Selecting from films that contain scandium by ionisation energy

An ionisation energy of 4.283 eV, within 0.100 eV, is sought among 10 films that contain scandium, calculating the candidates one by one with PBEsol in VASP.

Earlier calculations supply the mean nearest-neighbour distance of the candidates, which the table below collects.

```
candidate         crystal structure                    film  mean nearest-neighbour distance (Å)
KScO2(11-20)                   R-3m                   9.6 Å                                 2.18
ScAlInN3(11-20)                P3m1                   9.4 Å                                 2.05
ScAlO3(11-20)                   R3m                   8.0 Å                                 1.87
ScAlIn2N4(11-20)                  –  7 Å, Al at the surface                                 1.95
Sc3Ga2N5(110)                I4/mmm                   4.4 Å                                 2.10
ScAlGaN3(010)                  Imm2                   8.7 Å                                 2.07
Sc2AlGaN4(11-20)               P3m1                   6.6 Å                                 1.92
ScAl2GaO6(10-10)              P-3m1                   5.4 Å                                 1.85
ScAgS2(11-20)                   R3m                   7.4 Å                                 2.43
YScIn2N4(11-20)                R-3m                   6.7 Å                                 2.17
```

Since earlier results for films that contain scandium mostly pair a larger mean nearest-neighbour distance with a lower ionisation energy, the search is steered accordingly. First, Sc2AlGaN4(11-20) is calculated, giving 4.562 eV. Since the result is too high, ScAlIn2N4(11-20) is taken next, with its larger mean nearest-neighbour distance of 1.95 Å. It gives 5.619 eV. For ScAlIn2N4(11-20), the result departs from the target despite the rule of thumb. The mean nearest-neighbour distance is evidently not the only factor, and the search proceeds. Since the result lies above the target, the next candidate should have a larger mean nearest-neighbour distance. The choice is KScO2(11-20) (2.18 Å), giving 3.807 eV. Drawn through the last two results, a straight line meets the target at a mean nearest-neighbour distance of about 2.12 Å. Nearest among those left is Sc3Ga2N5(110), at 2.10 Å. It yields 3.873 eV. Since the result is too low, ScAlInN3(11-20) is taken next, with its smaller mean nearest-neighbour distance of 2.05 Å. It gives 4.245 eV. With this value inside the tolerance, the search is complete after five runs.